### Screening crystals that contain lead for a chosen value of the band gap

Which of 15 crystals that contain lead has a band gap of 3.391 eV, within 0.100 eV, is settled here by calculating the candidates one after another with HSE03 in VASP. Prior to the calculations reported here, each structure was relaxed with PBEsol.

Listed below is the mean atomic mass of each candidate, which is already known.

\begin{tabular}{lrr}
\hline
candidate & structure & mean atomic mass (u) \\
\hline
Cs2Pb2Br3Cl3 & P4mm & 102.63 \\
HgPb3Te3S & P3m1 & 154.63 \\
MgZnPbS3 & P3m1 & 65.51 \\
Pb2SeS & Imma & 131.36 \\
SnPb4TeS4 & R3m & 120.33 \\
Cd2SnPb2S5 & R3m & 91.82 \\
TiSnPb2O6 & I4mm & 67.70 \\
PbSb2O6 & P-31m & 60.75 \\
BaSr2PbHF7 & Pm & 54.48 \\
CdSn2PbTe3Se & Pmmm & 127.35 \\
AlGePbH & P3m1 & 76.95 \\
HfTiPb2O6 & Amm2 & 73.68 \\
BaTi2PbO6 & Pmc2\_1 & 53.63 \\
Cs2Pb2Br3Cl3 & P-4m2 & 102.63 \\
Pb3SeS2 & P-3m1 & 127.45 \\
\hline
\end{tabular}

Earlier results for crystals that contain lead show that those with a higher mean atomic mass mostly have a smaller band gap. This guides the choice among the candidates.

With BaSr2PbHF7 as the first candidate, the result is 4.844 eV.

Since the value is too high, a crystal with a higher mean atomic mass is chosen next. This is Cd2SnPb2S5, with 91.82 u, and it gives 0.964 eV.

The last two results, joined by a straight line, point to a mean atomic mass of about 68.46 u. With 67.70 u, TiSnPb2O6 comes closest of the remaining candidates. Its result is 3.376 eV.

The tolerance is satisfied, which identifies this crystal as the one the search was looking for.